### Finding the strain along [11-20] under uniaxial stress at which CsRbHfF6 (P3m1) reaches a target mean nearest-neighbour distance

The aim of this numerical experiment is to find the strain along [11-20] under uniaxial stress at which the mean nearest-neighbour distance of CsRbHfF6 (P3m1) reaches 2.2555 Å, within 0.0006 Å, using MACE-MPA-0 calculations in MACE. The setup permits computations at 0, +1, +2 and +3 %, and no further settings are included in the series.

The first run, at +1 %, gives 2.2513 Å. The first value is below the target, and to learn which direction to take, we perform a second run at +2 %, where the result is 2.2469 Å. Fitting a straight line to the last two results suggests a setting of about 0.0 %. The run at 0 %, which is closest to this estimate, gives 2.2559 Å. That is close enough to the target, so the search stops at this point, having taken three runs.